The volume per atom of AlWO4 (C2/m) as a function of the biaxial strain in the (100) plane

For AlWO4 (C2/m), we look for the biaxial strain in the (100) plane that brings the volume per atom to 10.13 Å³, allowing a tolerance of 0.01 Å³. Each run is a PET-MAD-S 1.6+D3(BJ) calculation in UPET. Calculations can be run only at the settings 0, +1, +2 and +3 %.

The first run, at 0 %, gives 9.84 Å³.

The result is too low. Physics helps with the next choice here: stretching a crystal usually gives it more volume. Following this, we move to +2 %, which gives 10.03 Å³.

Fitting a straight line to the last two points, we expect the target at roughly +3.1 %. The closest available choice, +3 %, yields 10.13 Å³.

With this, the target of 10.13 Å³ is met within the tolerance, and we stop.